# Tuning the density of Cs2TiF6 (P-3m1) through the strain along [0001] under uniaxial stress

The aim of this part of the work was to locate the strain along [0001] under uniaxial stress for which the density of Cs2TiF6 (P-3m1) equals 4.248 g/cm³ within a tolerance of 0.004 g/cm³. The calculations were carried out with r2SCAN in VASP. Since runs are possible only at 0, +1.2, +2.4 and +3.6 %, the answer is restricted to these values.

Starting at 0 %, we obtain 4.299 g/cm³. It is known that stretching a crystal usually lowers its density. As the current result was too high, this pointed to +1.2 % as the next setting, and the run there gave 4.273 g/cm³. From a linear estimate through the previous two runs, the target should lie at about +2.4 %. The closest setting that can be used is +2.4 %, and it gives 4.246 g/cm³. The result is thus within the tolerance, and the search concluded after three runs in total.